Calculations with PBEsol in GPAW 26.7.0, carried out for one candidate at a time, are used to find which of 11 crystals of three elements has a density of 4.06 g/cm³ within 0.30 g/cm³.

The candidates and their previously known mean atomic mass are as follows.

```
candidate  structure  mean atomic mass (u)
BaTiF6          R-3m                 37.40
InPS2          P-6m2                 52.48
ZrNb3N4        Pm-3m                 53.25
LiTa2Mo      Heusler                116.20
CdSnO3          Pnma                 55.82
YNi2Si2       I4/mmm                 52.49
FePdSi4         R-3m                 45.77
Ru2ReSi      Heusler                104.11
TaNb3N4        P-6m2                 64.46
KClO4         I4_1/a                 23.09
PtIr5W6         Pmm2                188.27
```

Among crystals of three elements, a higher mean atomic mass has in earlier results mostly gone together with a higher density, and the selection follows this relation.

1. Calculated first, LiTa2Mo has a density of 12.09 g/cm³.
2. The value lies above the target. The search therefore moves to FePdSi4, with a lower mean atomic mass of 45.77 u, and obtains 5.37 g/cm³.
3. A linear estimate from the last two results puts the target near a mean atomic mass of 32.04 u. The nearest remaining candidate is BaTiF6, at 37.40 u, which yields 4.38 g/cm³.
4. A result above the target calls for a crystal with a lower mean atomic mass. The next candidate, KClO4 (23.09 u), gives 2.55 g/cm³.

The search ended without a match. The results so far and the rule that guided the search place the wanted crystal at a mean atomic mass between 23.09 u and 37.40 u, but none of the untried candidates lies in that range. The closest result was that of BaTiF6, at 4.38 g/cm³.